Using WC in GPAW, we calculate the effective hole mass of 9 crystals that contain strontium one by one until a value of 0.58 mₑ, within 0.03 mₑ, is found. Earlier calculations provide the band gap for every candidate. These values are collected below.

```
candidate         band gap (eV)
SrAsH (R3m)               0.475
SrAg2Se2 (P-3m1)          0.387
SrIF (P4/nmm)             4.326
Sr3SeO2 (P-3m1)           1.537
SrAg2Te2 (P-3m1)          0.794
SrAg2S2 (P-3m1)           0.695
SrSe (CsCl type)          1.245
SrPH (R3m)                0.631
SrClF (P4/nmm)            5.754
```

The choice of the next candidate follows a tendency seen in earlier results for crystals that contain strontium, where a larger band gap mostly goes with a larger effective hole mass.

A first calculation for SrIF yields 0.84 mₑ.

Since the result is too high, the next candidate should have a smaller band gap. We choose Sr3SeO2, with 1.537 eV, and obtain 0.59 mₑ.

This crystal is therefore the one that was sought, and the search ends after two runs.